At which biaxial strain in the (0001) plane does the maximum zone-centre phonon frequency without LO shift of NiTe2 (CdI2 type) come to 232.93 cm⁻¹, within 0.90 cm⁻¹? We find out with LDA in CP2K 2026.2. Only a fixed set of settings is available: -2, -1, 0, +1 and +2 %.

At 0 % the calculation gives 226.00 cm⁻¹. The result lies too low. A single run cannot show the trend. We test −1 % and get 229.98 cm⁻¹. We draw a straight line through the last two results. It hits the target near −1.7 %. We run at −2 %, the closest setting, and get 232.79 cm⁻¹. The search ends here. −2 % gives 232.79 cm⁻¹, which meets the target of 232.93 cm⁻¹.